**Finding the biaxial strain in the (0001) plane that gives Zn3Cd2S5 (R3m) the wanted volume per atom**

For Zn3Cd2S5 (R3m), I searched for the biaxial strain in the (0001) plane that gives a volume per atom of 22.218 Å³, within 0.070 Å³. The runs used PBEsol in VASP. Any run would have to use one of 0, +1.2, +2.4 and +3.6 %.

At 0 %, the first result is 21.366 Å³. The current value is too low. The relevant fact here is that stretching a crystal usually gives it more volume. Following it, the next setting is +2.4 %. That run gives 22.017 Å³. The linear estimate from the last two runs is about +3.1 %. I used +3.6 %, the closest setting, and got 22.344 Å³. Between the neighbouring settings +2.4 % and +3.6 %, the result passes through 22.218 Å³. Neither of them lands within the tolerance, though. +3.6 % comes closest, with 22.344 Å³. If the result changed linearly between them, the target would sit at roughly +3.1 %.